Using r2SCAN in VASP, we go through 9 crystals of space group R3 one by one, looking for a band gap of 2.38 eV within 0.20 eV. We took structures that had already been relaxed with PBE.

We already have the mean atomic mass for all candidates, as listed below.

| candidate | mean atomic mass (u) |
|---|---|
| Mg2SiSnO6 | 29.14 |
| Li2TaAsO6 | 36.57 |
| ZrTiNi2O6 | 35.25 |
| FeNi2TeO6 | 39.68 |
| Co3IrSi4 | 60.17 |
| ZnPdPb2O6 | 68.22 |
| Al2InN3 | 35.13 |
| InB2P3 | 38.23 |
| Mg2ZrSiO6 | 26.39 |

Earlier results for crystals of space group R3 show that those with a higher mean atomic mass mostly have a smaller band gap, which helps choose where to look next.

Our first calculation is for FeNi2TeO6 and gives 0.00 eV.

That is too low, so a crystal with a lower mean atomic mass is next: Mg2ZrSiO6, whose mean atomic mass is 26.39 u. It gives 5.23 eV.

A linear estimate based on the last two results gives a mean atomic mass of roughly 33.63 u. Among those left, Al2InN3 is closest at 35.13 u. Its result is 2.30 eV.

That matches the target of 2.38 eV, and the search ends after three runs.